Task: tune the strain along [100] under uniaxial stress until LaYAl2O6 (I-42m) has a density of 6.03 g/cm³, within 0.01 g/cm³. All runs are PBEsol in Quantum ESPRESSO 7.5. The available settings are limited to -1.6, -0.8, 0, +0.8 and +1.6 %, and the answer must be sought among these.

Run 1 at 0 % gives 6.00 g/cm³. −0.8 % is the next setting to try, since the current value is too low and stretching a crystal usually lowers its density. It comes out at 6.03 g/cm³. That is within the tolerance, so the search stops here after two runs.